# Finding the biaxial strain in the (0001) plane that gives KAs4IO6 (P6/mmm) a chosen density

Aim: find the biaxial strain in the (0001) plane at which KAs4IO6 (P6/mmm) has a density of 3.803 g/cm³, within 0.004 g/cm³. Method: PBE, run in Quantum ESPRESSO 7.5. The choice is restricted to 0, +0.5, +1 and +1.5 %.

Starting at +0.5 %, the value comes out at 3.861 g/cm³.

+1.5 % is tried next because the value so far is too high and stretching a crystal usually lowers its density. The result is 3.805 g/cm³. This is close enough, and the search ends.